**Search over shear strain between [010] and [001] for a target Drude plasma energy of Ga (Cmce)**

Target: a Drude plasma energy of 6.16 eV (tolerance 0.01 eV) for Ga (Cmce), to be reached by adjusting the shear strain between [010] and [001]. Method PBEsol, code GPAW. Only the settings 0, +1.8, +3.6 and +5.4 % are available for runs.

Starting at 0 % gives 6.24 eV. Because the first run sat at the edge of the range and its value was too high, the search can only move in one direction. +1.8 % is next and yields 6.16 eV. This is within the tolerance, and the search ends after two runs.